Calculations with PET-OMat-S in UPET 0.3.1, one candidate at a time, are used to find which of 9 copper-doped crystals that contain selenium has a substitution energy of 0.886 eV, within 0.040 eV.

From earlier calculations we already know the distance to the site's neighbours of every candidate. These values are collected in the following table.

```
candidate    crystal structure                                                                defect  mean distance to neighbours (Å)
MgZnSe2                 P6_3mc  Cu-doped, +1.2% biaxial strain in the (0001) plane, cell of 32 atoms                             2.46
ZnCd3Te3Se                 R3m                                            Cu-doped, cell of 32 atoms                             2.61
Mg2Zn4Se3S3               P3m1                                            Cu-doped, cell of 36 atoms                             2.40
Ge3SnTe3Se                  Pm                                            Cu-doped, cell of 32 atoms                             3.00
KPt2Se3                   R-3m                                            Cu-doped, cell of 24 atoms                             2.54
MgMnTeSe                    Cm                                            Cu-doped, cell of 32 atoms                             2.64
CdSe                  wurtzite                                            Cu-doped, cell of 36 atoms                             2.47
Zn2CdSe3                  P3m1                                            Cu-doped, cell of 24 atoms                             2.46
Sn3PbSe4                 Pm-3m                                            Cu-doped, cell of 32 atoms                             2.87
```

Since earlier results for copper-doped crystals that contain selenium show the substitution energy mostly falling as the distance to the site's neighbours rises, we choose candidates with this in mind.

Our first choice is Cu-doped Zn2CdSe3, which gives 1.354 eV. This is too high, so we turn to a crystal with a larger distance to the site's neighbours: Cu-doped MgMnTeSe, with 2.64 Å. It gives −0.046 eV. Drawing a straight line through the last two points, we expect the target near a distance to the site's neighbours of 2.52 Å. The closest remaining candidate is Cu-doped KPt2Se3, at 2.54 Å, which yields 1.641 eV. A straight line through the last two results puts the target at a distance to the site's neighbours of about 2.58 Å. Of the remaining crystals, Cu-doped ZnCd3Te3Se comes nearest (2.61 Å), and it gives 0.906 eV. We have found the crystal we were looking for, which ends the search.